Calculations with LDA in CP2K 2026.2 were used to establish at which thickness of a film with (110) faces the electron affinity of MgO (rock salt) comes to 2.97 eV, with a tolerance of 0.01 eV. The geometries were taken from an earlier relaxation with r2SCAN. Of all conceivable settings, runs are possible only at 6, 10.4, 14.9 and 19.3 Å.

An initial calculation at 6 Å resulted in 3.17 eV. The first run was made at the extreme end of the available settings, and its result was too high. Only settings on one side therefore remain, and 14.9 Å was taken next. It gave 2.89 eV. The target lies between the results at 6 Å and 14.9 Å, so 10.4 Å, between the two, was tried next. It gave 2.96 eV. This is within the tolerance of the target, and the search was ended after three runs.